Strain along [0001] under uniaxial stress as a route to a target density in MgGeN2 (P3m1)

Which strain along [0001] under uniaxial stress gives MgGeN2 (P3m1) a density of 4.25 g/cm³, within 0.01 g/cm³, is determined here by calculations with PBE in GPAW. Runs could be performed at -1.6, -0.8, 0, +0.8 and +1.6 % and at no other settings.

The first run, at 0 %, gives 4.20 g/cm³. The value so far was too low. Since stretching a crystal usually lowers its density, the next run moved to -0.8 %, which gave 4.22 g/cm³. The last two runs, joined by a straight line, point to about -2.00 %. The closest available setting, -1.6 %, gives 4.24 g/cm³. Since this is within the tolerance of the target value, the search was complete after three runs.